### LiTiO2 (I4_1/amd): surface energy controlled by thickness of a film with (100) faces

A series of r2SCAN calculations with the unnamed code was used to identify the thickness of a film with (100) faces at which the surface energy of LiTiO2 (I4_1/amd) comes to 1.179 J/m², within 0.006 J/m². Calculations are available only at the following settings: 4.1, 6.1, 8.1 and 10.2 Å.

The first setting, 8.1 Å, gives a value of 1.123 J/m².

This lies below the target. A second run at 10.2 Å, needed to determine the direction of change, yields 1.180 J/m². This agrees with the target of 1.179 J/m² within the tolerance, and the search ends after two runs.